The task is to find, among 13 crystals that contain vanadium, a crystal with a formation energy of -2.406 eV/atom, to within 0.100 eV/atom. Each candidate is calculated separately with PBE in GPAW. The table below gives the mean atomic mass of each candidate, which is known in advance.

| candidate | structure | mean atomic mass (u) |
|---|---|---|
| TaV | P2_1/m | 116 |
| V2GaAg4Si | R-3m | 79 |
| VNiSb | half-Heusler | 77 |
| HfTi2VO8 | Pm | 38 |
| TaVSe5 | I4mm | 90 |
| VMnAlC | P3m1 | 36 |
| NbVO5 | Pmc2_1 | 32 |
| MgVAs2 | P6_3/mmc | 56 |
| Ta3Nb2VN6 | Pm | 72 |
| HfVSiC | P4/mmm | 67 |
| Ta2VC3 | P-3m1 | 75 |
| TaVSi2 | P-6m2 | 72 |
| MgV2O6 | C2/m | 25 |

Among crystals that contain vanadium, a higher mean atomic mass has mostly gone with a higher formation energy in earlier results. This helps us decide which candidate to try. The first candidate is VMnAlC, which gives -0.346 eV/atom. We are above the target, so the next crystal should have a lower mean atomic mass. MgV2O6 fits, with 25 u, and gives -2.409 eV/atom. That is close enough to -2.406 eV/atom, and the search ends with this crystal.